Objective: find the biaxial strain in the (0001) plane at which the volume per atom of Ga2TeSe (P-3m1) reaches 28.0 Å³ within 0.1 Å³. Each run is a PBE+D3(BJ) calculation in VASP. Runs are available only at the following settings: 0, +1.2, +2.4 and +3.6 %.

The initial calculation at 0 % yields 27.2 Å³.

Because stretching a crystal usually gives it more volume, and the value obtained so far is too low, the search moves to +2.4 %. This run gives 28.1 Å³. This value lies within the tolerance around the target of 28.0 Å³, so the search stops here.